The task is to pick from 15 crystals of space group Cmmm one whose maximum instantaneous d-shell moment is 1.59 μB, to within 0.10 μB. I run PBEsol+DMFT calculations in w2dynamics for one candidate after another. The structures used here had already been relaxed with PBEsol. DMFT describes the paramagnet at 600 K. For each candidate I already know the maximum lasting d-shell moment from earlier calculations:

| candidate | max. lasting moment of a d shell (μB) |
|---|---|
| Al3Fe5 | 2.1 |
| MnPt5 | 3.9 |
| AuPd3 | 0.1 |
| MnIr5 | 1.7 |
| V2ZnAl5 | 0.4 |
| CrCu5 | 4.0 |
| BaCu3O4 | 0.4 |
| TiVO4 | 0.9 |
| AgPd3 | 0.1 |
| NbGe3O8 | 0.2 |
| MnPd5 | 4.1 |
| CdCo6Hg2Si3 | 0.2 |
| MnCu5 | 3.5 |
| Li2CdCo6Si3 | 0.2 |
| MnNi7 | 3.4 |

In earlier results for crystals of space group Cmmm, the maximum instantaneous d-shell moment is mostly larger when the maximum lasting d-shell moment is larger. This tells me which candidate to try. My first choice is CrCu5, which gives 4.14 μB. Too high. I move to a smaller maximum lasting d-shell moment and choose TiVO4 (0.9 μB), which gives 1.54 μB. This is the crystal I was looking for, found after two runs.